## Determination of the biaxial strain in the (001) plane at which Ti2Ta2Nb2C3 (C2/m) attains a specified volume per atom

Calculations with rev-vdW-DF2, carried out in CP2K 2026.2, were used to determine the biaxial strain in the (001) plane at which the volume per atom of Ti2Ta2Nb2C3 (C2/m) equals 13.931 Å³ within 0.020 Å³. The search is restricted to the computed settings, namely -0.75, 0, +0.75 and +1.5 %.

At 0 %, the initial calculation yields 13.683 Å³. As stretching a crystal usually gives it more volume, and the value obtained so far was too low, the search continued with +0.75 %. The result was 13.800 Å³. From the last two points, a linear estimate puts the target at roughly +1.59 %. The nearest setting is +1.5 %, where the result is 13.919 Å³. The search therefore ends, having required three runs in total.